**Si (diamond): thickness of a hydrogen-capped film with (111) faces required for a target ionisation energy**

For Si (diamond), the aim is an ionisation energy of 4.79 eV, within 0.01 eV, by adjusting the thickness of a hydrogen-capped film with (111) faces. Each run is calculated with PBE in Quantum ESPRESSO 7.5. The calculations start from structures relaxed earlier with PBEsol. Runs could be performed at 9.4, 12.6, 15.7 and 18.8 Å and at no other settings.

The initial run at 9.4 Å yields 4.84 eV.

The first run, at the extreme end of the available settings, gives a value above the target, so only the settings on one side remain. The next is 15.7 Å, which gives 4.76 eV.

The target lies between the results at 9.4 Å and 15.7 Å, so the next run is at 12.6 Å, between them. It gives 4.79 eV.

This is close enough to the target, and three runs suffice.